The goal here is to find, among 10 crystals that contain aluminium, a crystal with a formation energy of -3.19 eV/atom, within 0.10 eV/atom. Each candidate is calculated separately with PBE in CP2K. We start from the volume per atom of each candidate, which earlier calculations have already provided:

```
candidate    structure  volume per atom (Å³)
TiNbAl10          P312                  16.3
AlIn           WC type                  22.6
AlGa3Sb3P         P3m1                  27.9
TiAl3           I4/mmm                  15.9
NbAl2Ni          I-4m2                  14.8
LuAlO3             R3m                  11.6
Al2Cd3O6           R3m                  13.0
Ca2TaAlO6       P4/mmm                  11.8
Al4Ag3            Amm2                  17.3
Al3In2SbAs4         Cm                  27.2
```

Among crystals that contain aluminium, earlier results suggest that the formation energy is mostly higher when the volume per atom is larger. The search makes use of this trend.

The first candidate is Al4Ag3, with a formation energy of 0.02 eV/atom. Since the result is above the target, we look for a smaller volume per atom. LuAlO3, at 11.6 Å³, gives -3.19 eV/atom. Since this is close enough to -3.19 eV/atom, we have found the crystal and stop here after two runs.